Finding a target volume per atom among crystals of space group R3m that contain oxygen

The goal here is to find, among 9 crystals of space group R3m that contain oxygen, one with a volume per atom of 13.991 Å³, within 0.300 Å³. Candidates were calculated one after another with SCAN in GPAW. For each candidate the mean atomic mass is already known. It is listed here.

| candidate | mean atomic mass (u) |
|---|---|
| KNO3 | 20 |
| KPO3 | 24 |
| KAsCO | 36 |
| SrZrO3 | 45 |
| KCNO | 20 |
| SrHfO3 | 63 |
| K2TaNbO6 | 45 |
| SrTiO3 | 37 |
| KNbO3 | 36 |

The choice is guided by earlier results for crystals of space group R3m that contain oxygen. In these, crystals with a higher mean atomic mass mostly have a smaller volume per atom. Starting with KPO3, the calculated volume per atom is 16.443 Å³. Above the target, so the search turns to a higher mean atomic mass. For KAsCO, with a mean atomic mass of 36 u, the result is 26.918 Å³. Contrary to the rule of thumb, KAsCO took the value further from the target. The mean atomic mass is evidently not the only factor, so the search carries on. Since the value is too high, the next candidate should have a higher mean atomic mass. That is SrHfO3, at 63 u, and it yields 13.911 Å³. That matches the target of 13.991 Å³, and the search ends with this crystal.